How I found the strain along [001] under uniaxial stress for a chosen mean nearest-neighbour distance in AgPtMo2 (Pmm2)

At what strain along [001] under uniaxial stress does AgPtMo2 (Pmm2) reach a mean nearest-neighbour distance of 2.7555 Å, within 0.0010 Å? I worked it out with PBE calculations in VASP 6.6.1. Keep in mind that I can only compute at -2, -1, 0, +1 and +2 %.

At −1 % the first calculation gives 2.7500 Å.

That falls short of the target. With only one run the direction is unknown, so I checked 0 %, which gives 2.7450 Å.

The straight line through the last two results hits the target around −2.1 %. The closest setting is −2 %, and that gives 2.7551 Å.

With 2.7551 Å at −2 %, the target of 2.7555 Å is met after three runs.